The question was at which biaxial strain in the (001) plane the band gap of HfO2 (rutile) would reach 3.82 eV, within 0.01 eV. Calculations with PBE in VASP 6.6.1 were used to answer it. Only the settings 0, +1.2, +2.4 and +3.6 % were open to calculation.

At 0 %, the first calculation yielded 3.90 eV. The first run used the extreme setting at one end of the available range, and its value was already too high. Only settings on one side of it could therefore bring the value down, and the next run used +1.2 %, which gave 3.82 eV. This lay within the tolerance of the target, and the search ended there after two runs.